This section searches 9 crystals of space group Pm that contain oxygen for a volume per atom of 10.33 Å³, within 0.30 Å³. Calculations are done individually with VASP 6.6.1, using PBEsol. The following table lists the candidates with their mean atomic masses, which are known beforehand.

| candidate | mean atomic mass (u) |
|---|---|
| ScAl2GaO6 | 26.5 |
| LaScTiBiO6 | 53.7 |
| MgZn5Cd2O8 | 44.0 |
| ZrGeSn2O8 | 44.1 |
| Al2Cu2SO3 | 32.6 |
| TaNb3O10 | 44.3 |
| Li6VPO8 | 15.7 |
| ZrHfV2O8 | 41.6 |
| ZrHfSnPb3O9 | 76.9 |

Earlier results for crystals of space group Pm that contain oxygen show that those with a higher mean atomic mass mostly have a larger volume per atom. This guides the choice of candidates. Starting with ZrGeSn2O8, the result is 11.66 Å³. Too high. Moving to a lower mean atomic mass, the next run is Al2Cu2SO3 (mean atomic mass 32.6 u), with a result of 11.13 Å³. Above target. Next is ScAl2GaO6, with a lower mean atomic mass (26.5 u). Result: 10.38 Å³. The target is reached with ScAl2GaO6 (10.38 Å³), after three runs.